### On the isotropic strain required for a given energy above the undeformed crystal of GaN (wurtzite)

The question considered here is which isotropic strain gives GaN (wurtzite) an energy above the undeformed crystal of 79 meV/atom, to within 4 meV/atom. It is answered with r2SCAN calculations carried out in the unnamed code. The set of settings at which calculations were possible is limited to +0.86, +1.3, +1.47, +2.32, +3.74 and +4.11 %.

At +2.32 %, the initial run yields 31 meV/atom.

At this stage the result is too low. It is known that the energy rises as the crystal is deformed further, and the search therefore moves to +3.74 %. This setting gives 78 meV/atom.

With this result inside the tolerance, the search is complete after two runs.